**Tuning the mean nearest-neighbour distance of NbP (I4_1md) through the share of Nb replaced by Ta**

At what share of Nb replaced by Ta does the mean nearest-neighbour distance of NbP (I4_1md) come to 2.5192 Å, within a tolerance of 0.0009 Å? This is settled by calculations at the MACE-MPA-0 level in MACE. Calculations are, however, available only at 0, 25, 50, 75 and 100 %, so the answer must be drawn from these settings alone.

The first run, at 100 %, gives 2.5015 Å. At the extreme setting tried first, the value came out too low. This leaves only the settings on one side of it, and of these 50 % is the next to be tried, yielding 2.5064 Å.

Continuing in the same direction to 25 %, one obtains 2.5127 Å. The change was in the right sense but too small, and 0 %, beyond the last setting, is tried next. This yields 2.5189 Å. The result lies within the tolerance, so no further runs are needed.